**Screening crystals of space group R-3m for a given value of shear modulus**

This section searches 12 crystals of space group R-3m for one whose shear modulus is 89 GPa, within 4 GPa. Each candidate is calculated in turn with MACE-MPA-0 in MACE. Earlier calculations provide the mean nearest-neighbour distance for every candidate, as listed in the table.

```
candidate	mean nearest-neighbour distance (Å)
Li4AlAgAu2	2.6566
Hf4NbN5	2.2430
Sn8Sb4BrCl3	3.0982
Y2ScInN4	2.3653
Hf8BN3O4	2.2541
LiRhO2	2.1157
Co2NiRuSi4	2.3788
Al2Au3Pd3	2.6619
CaSnSe2	3.0137
La4Hf3TiO14	2.1291
Mg5Cd2O7	2.1726
VCdN2	2.1471
```

Since earlier results for crystals of space group R-3m show that those with a larger mean nearest-neighbour distance mostly have a lower shear modulus, the mean nearest-neighbour distance of each candidate offered a guide to where its shear modulus would lie. Hf4NbN5 is calculated first. Its shear modulus is 123 GPa. This is above the target, and Li4AlAgAu2 is chosen next for its larger mean nearest-neighbour distance of 2.6566 Å. It yields 16 GPa. According to a straight line through the last two results, a mean nearest-neighbour distance of about 2.3744 Å should meet the target. The closest of the remaining crystals is Co2NiRuSi4, with 2.3788 Å, which gives 35 GPa. The result is too low. Turning to a smaller mean nearest-neighbour distance, the next candidate is Hf8BN3O4 (2.2541 Å), which gives 89 GPa. The crystal therefore meets the condition, and no further candidates need to be checked.